Calculations at the PBE level with VASP 6.6.1 were used to find the biaxial strain in the (001) plane for which the band gap of AlGa2InO6 (Cm) equals 2.087 eV to within 0.008 eV. The available settings are restricted to 0, +0.5, +1 and +1.5 %.

A first run at +1.5 % gave 1.936 eV. The first run was performed at an end of the range of settings and fell short of the target. The remaining candidates therefore lay on one side only, and the calculation was repeated with +1 %, giving 2.008 eV. A linear estimate based on the last two results places the target near +0.45 %. The closest available setting is +0.5 %, at which 2.051 eV was obtained. Linear estimation from the last two runs gives approximately +0.08 %. The calculation was therefore performed at 0 %, the nearest setting available, and gave 2.090 eV. Agreement within the tolerance was thereby reached after four runs, and the search was ended.

The runs described above are summarized below in chronological order.

| strain (%) | band gap (eV) |
|---|---|
| 1.5 | 1.936 |
| 1 | 2.008 |
| 0.5 | 2.051 |
| 0 | 2.090 |